A minimum direct gap of 2.03 eV, within 0.02 eV, is targeted for KNaH4N2 (Pm) by varying the pressure. All runs were made in SIESTA 5.4.2 with PW91. The crystal structures had been relaxed beforehand with r2SCAN, a different method from the one used here. Runs can only be performed at the following settings: 0, 1.5, 3 and 4.5 GPa.

The first run, at 0 GPa, gives 1.90 eV.

1.5 GPa was taken next, giving 2.02 eV. This follows because the first run, made at an extreme setting, was too low, so only settings on one side were left. The result is close enough to the target of 2.03 eV, and two runs were needed in total.